## Finding the biaxial strain in the (001) plane that gives NiRuSiGe (Pm) the right mean nearest-neighbour distance

This search looks for the biaxial strain in the (001) plane that brings the mean nearest-neighbour distance of NiRuSiGe (Pm) to 2.390 Å, to within 0.001 Å, using MACE-MPA-0 in MACE 0.3.16. Runs are available at -3, -2, -1 and 0 % and at no other settings.

At -3 %, the opening run comes out at 2.376 Å.

It is known that stretching a crystal usually moves its atoms apart. Since the value found so far is too low, the search shifts accordingly to -2 %, where the result is 2.383 Å.

Fitting a straight line to the last two points puts the target near -1.0 %. At -1 %, the nearest setting available, the result is 2.390 Å.

That is within the tolerance, so the search ends there, after three runs.